Target: a Fermi velocity of 16.03 ×10⁵ m/s, within 0.50 ×10⁵ m/s, among 11 elemental crystals. Method: r2SCAN+rVV10 in VASP 6.6.1, one candidate per run. Before the search starts, the volume per atom of the candidates is already available from earlier calculations. The values are collected here.

| candidate | volume per atom (Å³) |
|---|---|
| In (I4/mmm) | 25.77 |
| Co (fcc) | 10.71 |
| Ti (bcc) | 17.06 |
| Ge (I4_1/amd) | 18.41 |
| Mo (fcc) | 15.82 |
| Ni (hcp) | 10.45 |
| Ir (P6_3/mmc) | 14.25 |
| Pd (fcc) | 14.80 |
| W (bcc) | 15.67 |
| In (bcc) | 26.11 |
| Mg (I4/mmm) | 22.29 |

In earlier results for elemental crystals, those with a larger volume per atom mostly also had a higher Fermi velocity. This trend is used to decide which candidate to try next.

We start with Ti. Its Fermi velocity comes out as 3.06 ×10⁵ m/s.

Because the last result falls short of the target, In (bcc) is taken next for its larger volume per atom of 26.11 Å³. Its result is 15.79 ×10⁵ m/s.

The result matches the target of 16.03 ×10⁵ m/s within the tolerance, and this crystal is the one sought. The search ends after two runs.